## Matching a required density across crystals that contain niobium

Using LDA in Quantum ESPRESSO 7.5, we calculated the density for one candidate at a time in order to find which of 9 crystals that contain niobium reaches 6.471 g/cm³ within 0.200 g/cm³. Below, the candidates are listed together with their previously known mean atomic mass.

\begin{tabular}{lrr}
\hline
candidate & structure & mean atomic mass (u) \\
\hline
Ta2NbC3 & Ima2 & 82 \\
NbSi & Cmcm & 60 \\
LiNbO3 & R-3c & 30 \\
TaNbMo2O8 & Cmm2 & 49 \\
NbMoO4 & P-42\_1m & 42 \\
BaSrNb2O6 & Fm-3m & 51 \\
Ta2NbN3 & Ima2 & 83 \\
Ta2NbMoO8 & Cmm2 & 57 \\
TiNbCu4 & F-43m & 66 \\
\hline
\end{tabular}

The selection relied on a trend seen in earlier results for crystals that contain niobium, in which a higher mean atomic mass usually accompanies a higher density. The search started with Ta2NbN3, yielding 12.461 g/cm³. Since the value was too high, NbMoO4 was calculated next, its mean atomic mass of 42 u being lower. The result was 6.335 g/cm³. NbMoO4, at 6.335 g/cm³, fulfils the criterion, and the search concluded after two runs.